## A target Fermi velocity among crystals of space group Pmmm that contain ruthenium

Which of 10 crystals of space group Pmmm that contain ruthenium has a Fermi velocity of 2.525 ×10⁵ m/s, within 0.070 ×10⁵ m/s? We calculate the Fermi velocity for one candidate at a time with PBE in Quantum ESPRESSO 7.5. For reference, the following table lists the volume per atom of each candidate, taken from earlier calculations.

```
candidate  volume per atom (Å³)
TiCoRuMo                   14.0
TaCoIrRu                   14.0
Cu3Ru                      12.5
CoNiRu2                    12.3
CoNiPtRu                   13.0
MnCoNiRu                   11.7
TaCoRuMo                   14.5
NbCoRuMo                   14.4
TiTaPtRu                   15.7
CoRuWMo                    14.0
```

Looking at earlier results for crystals of space group Pmmm that contain ruthenium, a larger volume per atom usually comes with a higher Fermi velocity. The search makes use of this. Starting with CoNiPtRu, the calculation gives 2.679 ×10⁵ m/s. That is too high, so we turn to a crystal with a smaller volume per atom: Cu3Ru, whose volume per atom is 12.5 Å³. It gives 4.035 ×10⁵ m/s. Here the trend fails: Cu3Ru lands further from the target, so factors other than the volume per atom must play a part. The search goes on. With the result above the target, we try MnCoNiRu, whose volume per atom of 11.7 Å³ is smaller. Its result is 2.510 ×10⁵ m/s. It therefore matches the target of 2.525 ×10⁵ m/s, and the search is complete.